The aim is to determine the biaxial strain in the (0001) plane at which the mean nearest-neighbour distance of InBSbN (P3m1) reaches 1.894 Å to within 0.001 Å. The question is addressed through calculations with LDA in Quantum ESPRESSO. Runs were possible at -1.2, 0, +1.2 and +2.4 % only, and the discussion below is confined to these settings.

Beginning at 0 %, the first run returns 1.876 Å.

At +1.2 %, the calculation gives 1.885 Å. This setting was selected because the preceding value was too low and because stretching a crystal usually moves its atoms apart.

From the last two runs, a linear estimate gives about +2.4 %. Of the available settings, +2.4 % lies closest, and it yields 1.894 Å.

The deviation from the target is within the tolerance. The search is accordingly complete after three runs.